## The volume per atom of Zn2Al3GaO8 (Cm) as a function of biaxial strain in the (100) plane

At which biaxial strain in the (100) plane does the volume per atom of Zn2Al3GaO8 (Cm) reach 10.180 Å³, within 0.020 Å³? Calculations with PBEsol in VASP are used to answer this. Calculations are available at 0, +0.8, +1.6 and +2.4 % and at no other settings.

At +1.6 %, the starting point, the result is 10.276 Å³.

The value so far is too high. Since stretching a crystal usually gives it more volume, the next setting is 0 %, which gives 10.064 Å³.

A straight line through the last two runs reaches the target at about +0.88 %. The nearest available setting is +0.8 %, which gives 10.170 Å³.

That is close enough to the target of 10.180 Å³, so no further run is needed.